Which of 11 films with (100) faces has an ionisation energy of 5.067 eV, within 0.090 eV? The ionisation energy is calculated for one candidate at a time with r2SCAN+SOC in the unnamed code. All structures were taken from an earlier relaxation with r2SCAN. From earlier calculations, the candidates have the following band gaps:

| candidate | crystal structure | film | band gap (eV) |
|---|---|---|---|
| CuAsS(100) | Pnma | 11.3 Å | 0.30 |
| Cu2GeS3(100) | Imm2 | 3.7 Å | 1.05 |
| Cu2SiTe3(100) | Imm2 | 4.2 Å | 0.88 |
| Ag2S(100) | P4_32_12 | 4.5 Å | 0.79 |
| BaZn2P2(100) | I4/mmm | 5.9 Å | 0.31 |
| LaHS(100) | P4/nmm | 4.1 Å | 2.88 |
| ThSbTe(100) | P4/nmm | 8.8 Å | 0.52 |
| LaBC(100) | I4mm | 8.0 Å | 0.57 |
| YAl2N3(100) | P2_1/m | 11.1 Å | 0.25 |
| Y4ScAs5(100) | I4/m | 9.0 Å | 0.20 |
| Cu2SnTe3(100) | Imm2 | 4.3 Å | 0.47 |

In earlier results on films with (100) faces, the ionisation energy was mostly higher for those with a larger band gap. This trend guides the choice. For CuAsS(100), the first candidate, the calculated ionisation energy is 4.432 eV. The result lies below the target. A crystal with a larger band gap comes next, Cu2SiTe3(100) (0.88 eV), and gives 4.739 eV. This is too low, so the next candidate has a larger band gap: Cu2GeS3(100), at 1.05 eV. It gives 5.039 eV. This crystal is the one that was looked for, so the search ends after three runs.